The task is to find which of 10 crystals that contain nitrogen has a minimum direct gap of 0.845 eV, within 0.200 eV. The minimum direct gap is calculated for one candidate at a time with mBJ in VASP 6.6.1. The geometries were not relaxed in these calculations but taken from an earlier relaxation with PBE. The mean atomic mass of each candidate, known beforehand, is given in the table below.

```
candidate,structure,mean atomic mass (u)
Al2GaInN4,I-42m,36.8
Sc2AlInN4,P2/m,36.0
Sc2InN3,P-3m1,41.1
Ge2SiN4,R3m,32.8
AlGaN2O8,C2,21.1
ScBN2,C2/m,20.9
BN,zinc blende,12.4
InAlN2,R-3m,42.5
YInBN3,I4mm,42.8
Al2GaN3,P-3m1,27.6
```

Among crystals that contain nitrogen, a higher mean atomic mass has in earlier results mostly gone with a smaller minimum direct gap, and the selection is made accordingly. For Al2GaInN4, the first candidate, the calculation gave 2.779 eV. As the value is too high, the search moved to a higher mean atomic mass, choosing InAlN2 (42.5 u). The calculation gave 3.058 eV. The rule of thumb did not hold for InAlN2, whose result lies further from the target. The mean atomic mass alone is not decisive, so the search proceeds. As the value is too high, the search moved to a higher mean atomic mass, choosing YInBN3 (42.8 u). The calculation gave 0.787 eV. This identifies the crystal in question, and no further candidates were examined.